## Selecting from crystals that contain gallium by formation energy

One candidate at a time, the formation energy of 11 crystals that contain gallium is calculated with LDA in CP2K 2026.2 until one lies within 0.05 eV/atom of -0.81 eV/atom. Earlier calculations give the mean nearest-neighbour distance of each candidate, as listed below.

```
candidate   structure  mean nearest-neighbour distance (Å)
GaB3P4          P-43m                                 2.03
ScGaS3           P3m1                                 2.33
ScAl3Ga2N6         Cm                                 1.90
YGa5N6           P3m1                                 1.96
Al2GaAsN4          Pm                                 1.90
Al5GaAs2P4         Cm                                 2.36
GaIn3Se4         P3m1                                 2.58
GaBN2             R3m                                 1.64
MgAl2Ga         I-4m2                                 2.89
AlGaInTe3        C2/m                                 2.89
GaIn4Sb4As       Imm2                                 2.67
```

The choice draws on earlier results for crystals that contain gallium: those with a larger mean nearest-neighbour distance mostly show a higher formation energy. The first candidate is GaB3P4, with a formation energy of -0.25 eV/atom. Since the result is above the target, the next candidate has a smaller mean nearest-neighbour distance. The choice is GaBN2 (1.64 Å), which gives -0.81 eV/atom. Here the search stops, since this crystal meets the target within the tolerance.